Target: a formation energy of -0.352 eV/atom within 0.070 eV/atom. Candidates: 12 crystals that contain indium. Calculations: r2SCAN, the unnamed code, one at a time.

The mean atomic mass of each candidate is already known:

\begin{tabular}{lr}
\hline
candidate & mean atomic mass (u) \\
\hline
In3Ru2Pb (Fmmm) & 125.63 \\
GaIn3Sb2P2 (Cmm2) & 89.96 \\
InSbS4 (Cmmm) & 60.80 \\
NaGdInHg (P4/nmm) & 123.91 \\
YAlInN3 (Cm) & 45.45 \\
Y4In3Cu (Im-3m) & 95.45 \\
Sc4InN5 (I4/mmm) & 36.47 \\
Sc5InN6 (P-3m1) & 35.30 \\
In2AsN (P3m1) & 79.64 \\
LuTa2InO8 (P2) & 64.97 \\
InPbAsSe (R3m) & 118.98 \\
InNi2As (Pmn2\_1) & 76.78 \\
\hline
\end{tabular}

For crystals that contain indium, earlier results indicate that mean atomic mass and formation energy mostly rise together: a higher mean atomic mass usually means a higher formation energy. The next candidate is picked on this basis. Run 1, Y4In3Cu: -0.498 eV/atom. The result falls short of the target. Next: NaGdInHg, whose mean atomic mass is higher (123.91 u). Result: -0.378 eV/atom. The result matches the target -0.352 eV/atom, so this is the crystal looked for. The search stops after two runs.